Candidates: 9 films that contain gallium. Target band gap 0.7 eV ± 0.1 eV. One calculation per candidate, PBEsol, VASP.

Candidates with their mean nearest-neighbour distance, as calculated before:

```
candidate          crystal structure                    film  mean nearest-neighbour distance (Å)
AlGa2SbAs2(100)                I-4m2                   8.2 Å                               2.4783
LiGaO2(001)                 P4_12_12                   8.0 Å                               1.8308
AlGaNi2(110)                 Heusler                   8.1 Å                               2.4316
Ti3AlGaSn(100)                     –  8 Å, Sn at the surface                               2.7500
GaIn2SbAs2(010)                 Imm2                  19.3 Å                               2.5505
GaInAsN(11-20)                   R3m                   3.6 Å                               2.0868
ZnGaPt6(111)                       –  9 Å, Ga at the surface                               2.7081
Al3GaBiAs3(11-20)                R3m                   4.1 Å                               2.4447
GaInN2(11-20)                   P3m1                  10.1 Å                               1.9590
```

Previous results for films that contain gallium: larger mean nearest-neighbour distance, mostly smaller band gap. Used to order the candidates.

Began with ZnGaPt6(111), which gives 0.0 eV.

Below target, so smaller mean nearest-neighbour distance next: Al3GaBiAs3(11-20), mean nearest-neighbour distance 2.4447 Å, gives 1.5 eV.

A line through the last two points gives mean nearest-neighbour distance near 2.5852 Å. GaIn2SbAs2(010), at 2.5505 Å, is nearest. Result 0.3 eV.

Estimate by straight line: mean nearest-neighbour distance ≈ 2.5152 Å. Next AlGa2SbAs2(100) (2.4783 Å): 0.7 eV.

That meets the target of 0.7 eV, so this crystal is the one looked for. Stopped after four runs.